The aim is to find the biaxial strain in the (0001) plane at which Zr3Si3N8 (R3) has a mean nearest-neighbour distance of 1.8053 Å to within 0.0006 Å, using PBEsol in VASP. Calculations can only be run at the following settings: -4.5, -3, -1.5 and 0 %.

We started at 0 %, which gives 1.8096 Å. Because stretching a crystal usually moves its atoms apart, a result that is too high calls for a move towards -3 %. That run gives 1.8013 Å. Linearly, the target should lie near -1.6 %. The closest setting available is -1.5 %, and it gives 1.8056 Å. Close enough to 1.8053 Å, so the search is complete.